This search looks for the thickness of a film with (110) faces that gives Hf (fcc) a density of states near the Fermi level of 1.202 states/eV per atom, allowing 0.009 states/eV per atom. All runs are done in GPAW with rSCAN. Before these calculations, all structures had been relaxed with PBEsol. The available settings are restricted to 4.7, 9.4, 14 and 18.7 Å.

At 18.7 Å, the first calculation yields 1.256 states/eV per atom. The first run used the outermost setting and gave a value that is too high. Only settings on one side remain, so the next run uses 14 Å. It gives 1.201 states/eV per atom. This meets the target of 1.202 states/eV per atom within the tolerance, and the search is complete after two runs.